To identify which of 16 crystals of two elements has a minimum direct gap of 2.81 eV within 0.20 eV, we compute the minimum direct gap of individual candidates sequentially with AM05 in VASP 6.6.1. Prior to these calculations, all structures had been relaxed using PBEsol.

For every candidate, the mean atomic mass is available beforehand and is summarized in the table.

```
candidate    structure  mean atomic mass (u)
SiGe       zinc blende                 50.36
ZrO2          I4_1/amd                 41.07
GaF3              R-3c                 31.68
SiGe3              R3m                 61.49
TiO2              C2/m                 26.62
In2O3             Pnma                 55.53
GaCl3             R-3c                 44.02
RuSi             P2_13                 64.58
Si15Ge            Amm2                 30.87
GaN        zinc blende                 41.87
AgP2            P2_1/c                 56.61
GaN           wurtzite                 41.87
Ta2O5             Cmmm                 63.13
AgCl         rock salt                 71.66
SiC                R3m                 20.05
CdTe            P3_121                120.00
```

Within crystals of two elements, a higher mean atomic mass has mostly been found together with a smaller minimum direct gap in previous results, and this observation informs which candidate is examined next.

The first candidate is RuSi, with a calculated minimum direct gap of 0.32 eV. This result is too low, so a crystal with a lower mean atomic mass is chosen next: TiO2, with a mean atomic mass of 26.62 u. It gives 2.96 eV. Accordingly, this is the crystal in question, and the search ends here.